Among 13 crystals that contain silicon, the search looks for one with a band gap of 4.86 eV (within 0.20 eV). Each candidate is calculated separately with BLYP in VASP. The crystal structures had been relaxed with r2SCAN before these calculations were made. For every candidate, the mean atomic mass is already known. It is given in the following table.

```json
[
  {"candidate": "W4SiGe7 (Imm2)", "mean atomic mass (u)": 105.99},
  {"candidate": "Zn2SiGeAs4 (Ama2)", "mean atomic mass (u)": 66.40},
  {"candidate": "Nb3Si (P4_2/n)", "mean atomic mass (u)": 76.70},
  {"candidate": "ZnAu2SiS4 (I-42m)", "mean atomic mass (u)": 76.96},
  {"candidate": "BaNa2SiTe4 (I-42m)", "mean atomic mass (u)": 90.22},
  {"candidate": "WSi2 (I4/mmm)", "mean atomic mass (u)": 80.00},
  {"candidate": "HfSiO4 (P2)", "mean atomic mass (u)": 45.10},
  {"candidate": "Si3Ge (C2/m)", "mean atomic mass (u)": 39.22},
  {"candidate": "Cu4SiGe (Imma)", "mean atomic mass (u)": 59.15},
  {"candidate": "Si6GeSnO16 (C2)", "mean atomic mass (u)": 25.66},
  {"candidate": "WMoSi2Ge2 (Amm2)", "mean atomic mass (u)": 80.20},
  {"candidate": "Si3Sn (C2/m)", "mean atomic mass (u)": 50.74},
  {"candidate": "Si3GeO8 (C2)", "mean atomic mass (u)": 23.74}
]
```

Within crystals that contain silicon, previous results show an opposite trend between the two properties: as the mean atomic mass increases, the band gap mostly decreases. The next candidate is chosen with this in mind.

First, ZnAu2SiS4 is calculated. Its band gap is 0.40 eV. To bring the result up, the search picks a crystal with a lower mean atomic mass: Si3GeO8 (23.74 u). It gives 4.94 eV. The search stops here, since this crystal is the one that was looked for.